Screening of crystals of space group Pm for a prescribed volume per atom

The search covers 13 crystals of space group Pm, with a target volume per atom of 24.5 Å³ and a tolerance of 0.6 Å³. Calculations are made with PBEsol in VASP, one candidate at a time.

The mean atomic mass, already known for each candidate, is listed below.

| candidate | mean atomic mass (u) |
|---|---|
| ZrTi2NiSi4 | 45 |
| AlCu2Ag | 65 |
| Zn4Se3S | 66 |
| AlGa2InO6 | 38 |
| GaSbAs2 | 85 |
| AlGaIn2As3P | 73 |
| AlGa2InSb2As2 | 84 |
| ScZn2GaIn2O8 | 43 |
| Ga2AsP | 61 |
| GaAlSb2 | 85 |
| GaAgSeO | 68 |
| HfMoO5 | 51 |
| Si2Ge3SnN8 | 36 |

For crystals of space group Pm, earlier calculations indicate that the volume per atom is mostly larger where the mean atomic mass is higher. Candidates are selected with this in mind.

1. ZrTi2NiSi4 is calculated first, giving 15.1 Å³.
2. This is too low, so a crystal with a higher mean atomic mass is taken next: GaAgSeO, with 68 u. It gives 18.3 Å³.
3. Since the value is too low, GaSbAs2 is calculated next for its higher mean atomic mass of 85 u. The result is 26.8 Å³.
4. A straight line through the last two points meets the target at a mean atomic mass of about 80 u. The nearest remaining crystal is AlGa2InSb2As2 (84 u), which gives 27.0 Å³.
5. AlGa2InSb2As2 does not follow the rule of thumb, as its result moved away from the target. The mean atomic mass thus does not account for everything, and the search is continued. Since the value is too high, AlGaIn2As3P is calculated next for its lower mean atomic mass of 73 u. The result is 24.7 Å³.

This crystal is therefore the one that was sought, and the search ends.